Among 13 crystals that contain tin, we look for a formation energy of -0.47 eV/atom within 0.06 eV/atom. Candidates are run one after another with PBE+U in VASP. The table below lists the volume per atom for each candidate, as known from earlier calculations.

| candidate | structure | volume per atom (Å³) |
|---|---|---|
| Li2Mn2SnO6 | Cmce | 11.69 |
| Gd4IrSn | F-43m | 27.82 |
| Eu5NiSn3 | P6_3/mcm | 32.09 |
| Na2Mn3SnO8 | Cmc2_1 | 11.99 |
| TlNiSnO4 | P-3m1 | 15.45 |
| Mn2Sn2O7 | Fd-3m | 12.22 |
| Mn6SnO8 | Immm | 15.43 |
| Gd3CuSnS7 | P6_3 | 22.12 |
| Sr6Mn3SnO14 | Amm2 | 13.20 |
| V6SnPb2O18 | R3m | 13.17 |
| ZrMn4Sn5O15 | Cmm2 | 13.85 |
| Eu2Pt2Sn | P4/mbm | 24.87 |
| Rb2MnSnO3 | Pnma | 24.46 |

For crystals that contain tin, earlier results mostly pair a larger volume per atom with a higher formation energy. Candidates are picked with this in mind.

1. For Mn6SnO8, the first candidate, the result is -1.72 eV/atom.
2. With the result too low, we turn to Eu5NiSn3, which has a larger volume per atom (32.09 Å³). Result: -0.43 eV/atom.

Here the search ends, since this is the crystal that was looked for.